## Adjusting biaxial strain in the (0001) plane to reach a target density in Al2AsP (R3m)

Target for this search: a density of 2.87 g/cm³ for Al2AsP (R3m), within 0.01 g/cm³, set by choosing the biaxial strain in the (0001) plane. The runs are done with RPBE in GPAW. We can run the calculations at 0, +1.5, +3 and +4.5 %, and at no other settings.

Starting at 0 %, the calculation gives 2.93 g/cm³. At present the value is too high. Physics tells us that stretching a crystal usually lowers its density, so +1.5 % comes next. Its result is 2.86 g/cm³. Being within the tolerance, this result concludes the search.